For FeNi (Fmmm), the aim is a transverse strain of -0.28 %, within 0.06 %, by adjusting the strain along [100] under uniaxial stress. Each run is calculated with PBEsol in the unnamed plane-wave code. Runs could be performed at -2, -1, +1 and +2 % and at no other settings.

The initial run at +2 % yields -0.62 %. The value so far is too low. Since a crystal that is stretched in one direction usually shrinks across it, the next setting is -1 %, which gives 0.31 %.

Drawn through the last two runs, a straight line meets the target at about +0.9 %. The next run is at +1 %, the nearest setting, and gives -0.30 %. This falls within the tolerance, which concludes the search.